# Data for In3Au4Sn (Pmm2): mean nearest-neighbour distance against strain along [001] under uniaxial stress

Calculations with PBE in VASP were used to determine the strain along [001] under uniaxial stress at which the mean nearest-neighbour distance of In3Au4Sn (Pmm2) reaches 2.7935 Å, within 0.0040 Å. No settings other than -3.6, -2.4, -1.2 and 0 % were considered in the calculations.

The search is started at −1.2 %, where 2.8209 Å is obtained. The next run used −2.4 %, which gave 2.8014 Å. This setting was chosen on the side indicated by physics, since stretching a crystal usually moves its atoms apart and the preceding value was too high. Since the target was approached but not reached, the setting is moved further, to −3.6 %. This gives 2.7821 Å. The closest result, 2.8014 Å, was obtained with −2.4 %, but it lies outside the tolerance, as does the result for the other neighbouring setting. Of the two settings, −3.6 % and −2.4 %, neither reaches 2.7935 Å, which lies between their results. Linear interpolation gives about −2.9 %.